The question is at which thickness of a film with (11-20) faces the minimum direct gap of MgZnSeS (P3m1) equals 3.68 eV, to within 0.02 eV. It is answered by HSE06@PBE calculations carried out in GPAW. The geometries are those obtained from an earlier relaxation with r2SCAN. Runs are available only at the following settings: 4, 6, 8 and 10 Å.

Run 1, at 8 Å: 3.63 eV. Result too low. To establish the direction, the next run is at 6 Å: 3.68 eV. The tolerance is met. No further runs are made.